# How the share of Ga replaced by In must be set to reach the wanted volume per atom in GaAs (zinc blende)

Which share of Ga replaced by In gives GaAs (zinc blende) a volume per atom of 25.274 Å³, within 0.300 Å³? Runs with PBEsol in VASP settle this. The runs are restricted to 0, 25, 50, 75 and 100 %, and no other settings are available.

We start at 0 % and obtain 22.674 Å³.

Since the first run was already at an end of the range and came out too low, all remaining settings lie on one side. 25 % is next and gives 24.006 Å³.

A straight line through the two latest results meets the target near 49 %, so the next run is at 50 %: 25.390 Å³.

That lies within the tolerance, and the search is complete after three runs.